## A screen of crystals of two elements for a chosen density

We search 11 crystals of two elements for one with a density of 9.29 g/cm³, within 0.50 g/cm³, computing candidates one by one with PET-OMAD-S in UPET.

The table below lists the mean atomic mass of each candidate, which is already known.

```
candidate  structure  mean atomic mass (u)
Ti3Ir          Pm-3n                 83.96
Na2O          rutile                 20.66
Si3Ge5         P-43m                 55.93
WN         rock salt                 98.92
Si3C2           Imm2                 21.66
AgIr3         P4/mmm                171.13
GaAs            R-3m                 72.32
SnO2              C2                 50.24
AlNi            C2/m                 42.84
TaV4            C2/m                 76.94
Ge7Sn           Amm2                 78.39
```

Earlier results for crystals of two elements show that those with a higher mean atomic mass mostly have a higher density. This guides the choice of candidates.

1. Starting from Si3C2, the calculated density is 3.00 g/cm³.
2. Below target, so we choose a higher mean atomic mass. GaAs (72.32 u) gives 5.21 g/cm³.
3. The linear estimate from the last two results is a mean atomic mass of about 165.85 u. AgIr3, with 171.13 u, is nearest among those left and gives 19.34 g/cm³.
4. A linear estimate based on the last two results gives a mean atomic mass of about 100.85 u. Of the remaining crystals, WN is closest at 98.92 u, and its result is 16.36 g/cm³.
5. The value lies above the target. Next is TaV4, whose mean atomic mass of 76.94 u is lower, and it gives 9.16 g/cm³.

This crystal is the one sought, so the search ends after five runs.